### Pressure and the mean nearest-neighbour distance of ZnCdW2O8 (P2)

The pressure required for ZnCdW2O8 (P2) to have a mean nearest-neighbour distance of 1.8783 Å, within a tolerance of 0.0020 Å, is found through a series of PBEsol calculations in SIESTA 5.4.2. Calculations are available only at the settings 0, 5, 10 and 20 GPa.

At 0 GPa, the initial run gives 1.8946 Å.

It is known that pressure usually brings the atoms closer together. As the result so far is too high, the search moves to 5 GPa, where the value is 1.8860 Å.

A straight line through the last two runs reaches the target at about 9.5 GPa. The nearest available setting is 10 GPa, which gives 1.8775 Å.

The target of 1.8783 Å is thereby met within the tolerance, and the search ends after three runs.

The runs described above are listed below in the order in which they were performed.

```
pressure (GPa)  mean nearest-neighbour distance (Å)
0                                            1.8946
5                                            1.8860
10                                           1.8775
```